# Finding a match for a given minimum direct gap in crystals that contain phosphorus

There are 11 crystals that contain phosphorus. We need one with a minimum direct gap of 0.88 eV within 0.04 eV. Each candidate is run separately with revTPSS in VASP. Before these calculations, the structures were relaxed with PBEsol. The search starts from the known mean atomic mass of each crystal, listed here.

```
candidate         mean atomic mass (u)
Ga2InP3 (Cmc2_1)                    58
Al5Sb2As2P (R3m)                    56
Al3SbAsP (P3m1)                     51
Al3In2AsP4 (R3m)                    51
AlIn2P3 (Cc)                        58
AlP (Pa-3)                          29
AlGaIn2P4 (Cm)                      56
SrCa2P2O8 (R-3m)                    28
Ga5As2P3 (R3m)                      59
Cd2PI (P3m1)                        96
Ga5As4P (R3m)                       68
```

The choice follows a trend seen in earlier results. For crystals that contain phosphorus, those with a higher mean atomic mass mostly have a smaller minimum direct gap. AlGaIn2P4 is calculated first and gives 1.29 eV. Above target. Next candidate: Ga5As2P3, whose mean atomic mass is higher at 59 u. Result: 1.20 eV. Too high. Next is a crystal with a higher mean atomic mass: Ga5As4P, at 68 u. It gives 0.86 eV. This is the crystal that was looked for. The search ends after three runs.